**Matching a required effective electron mass within a set of crystals of space group P2/m that contain sulfur**

Candidates: 12 crystals of space group P2/m that contain sulfur. Wanted: an effective electron mass of 0.117 mₑ, allowing 0.020 mₑ. Each is calculated in turn with r2SCAN+D3(BJ) in VASP 6.6.1.

The candidates and their band gaps, known from earlier runs:

| candidate | band gap (eV) |
|---|---|
| HfPtS4 | 0.98 |
| ZrPtS4 | 0.90 |
| In4Se3S3 | 0.50 |
| Sb4Se3S3 | 0.32 |
| GeSn3S8 | 1.39 |
| Bi4Te4SeS | 0.57 |
| BiSbSe2S | 0.32 |
| Al4Se3S3 | 1.03 |
| ZrSn3S8 | 0.89 |
| HfSeS | 0.88 |
| PtSnSe2S2 | 0.92 |
| PtSnS4 | 1.21 |

Guide for the search: among crystals of space group P2/m that contain sulfur, the band gap and the effective electron mass have mostly risen together in earlier results, a larger band gap going with a larger effective electron mass.

First candidate: Al4Se3S3, effective electron mass 0.314 mₑ.

Going to a smaller band gap because the value is too high: Bi4Te4SeS, band gap 0.57 eV, result 0.109 mₑ.

This crystal meets the target of 0.117 mₑ. Search ended after two runs.